Which of 11 crystals of space group P-4m2 has a band gap of 5.284 eV, within 0.200 eV? We calculate the band gap for one candidate at a time. Each run uses r2SCAN in GPAW. The formation energy of each candidate was calculated earlier. The next table gives these values.

| candidate | formation energy (eV/atom) |
|---|---|
| Mg3Zn3Se4S2 | −1.197 |
| Ca3LaSi8 | −0.480 |
| YNbO4 | −3.237 |
| YTaO4 | −3.330 |
| Li4AgAuSb2 | −0.534 |
| SnPb3 | 0.128 |
| CsKMgS2 | −1.031 |
| CsKAl2F8 | −3.485 |
| In3AgSb2Se2 | −0.355 |
| ZrSi3O8 | −3.006 |
| ReW7 | 0.103 |

Among crystals of space group P-4m2, a higher formation energy mostly goes with a smaller band gap. This is known from earlier results. It guides the choice of candidates. We begin with In3AgSb2Se2, which gives 0.000 eV. The result is below the target. The next candidate should have a lower formation energy. We take CsKAl2F8, whose formation energy is −3.485 eV/atom. It gives 7.546 eV. This is too high. So we pick a crystal with a higher formation energy: ZrSi3O8, with −3.006 eV/atom. It gives 5.211 eV. This crystal meets the tolerance. The search ends after three runs.